### Screening crystals that contain zirconium for a target formation energy

In this example we search 13 crystals that contain zirconium for one with a formation energy of -2.7478 eV/atom, within 0.1000 eV/atom. Each candidate's formation energy is calculated in turn with PBE in GPAW. Earlier calculations provide the following values of the mean nearest-neighbour distance for the candidates.

| candidate | mean nearest-neighbour distance (Å) |
|---|---|
| ZrHfRuN3 (P-3m1) | 2.2016 |
| ZrTa3Si2 (Pmc2_1) | 2.6276 |
| Zr2Al3In3 (P-4m2) | 3.0123 |
| ZrTiW2Si4 (Pm) | 2.5318 |
| ZrMn4Al8 (I4/mmm) | 2.5589 |
| Zr2HfSiO8 (P-4m2) | 1.9894 |
| Li2ZrTi (Imma) | 2.9254 |
| Ca2ZrTiO6 (Amm2) | 2.0017 |
| ZrHf3O8 (P-42m) | 2.0759 |
| Zr3Ta3In4 (Amm2) | 2.8288 |
| Zr2Si2SO7 (Cm) | 1.7655 |
| Ba3ZrSnPbO9 (Amm2) | 2.2649 |
| Zr2Ag (I4/mmm) | 3.0329 |

We can use earlier results for crystals that contain zirconium here: those with a larger mean nearest-neighbour distance mostly have a higher formation energy, so this guides the choice.

The search starts with Zr2Ag, for which we obtain -0.1223 eV/atom.

That is too high, so we pick a crystal with a smaller mean nearest-neighbour distance: ZrHfRuN3, whose mean nearest-neighbour distance is 2.2016 Å. It gives -0.9619 eV/atom.

The result is above the target, so the next candidate should have a smaller mean nearest-neighbour distance. We choose Zr2Si2SO7, with 1.7655 Å, and get -2.7096 eV/atom.

This is within the tolerance, so this crystal is the one we were looking for.